The aim of this search is to find the pressure at which the lattice parameter a of GeTe (R3m) reaches 4.1077 Å, within 0.0040 Å. Each setting is checked by a calculation with SCAN in GPAW. Calculations are limited to a fixed set of settings, namely 0, 1, 2, 3 and 4 GPa.

At 0 GPa, the starting point, the result is 4.1693 Å. The value obtained so far is too high. Because pressure usually shortens the lattice parameters, the search moves to 2 GPa, which gives 4.1269 Å. The linear estimate from the last two runs is about 2.9 GPa. Taking the nearest available setting, 3 GPa, the calculation gives 4.1077 Å. At 3 GPa, the value of 4.1077 Å satisfies the target, so the search stops here after three runs.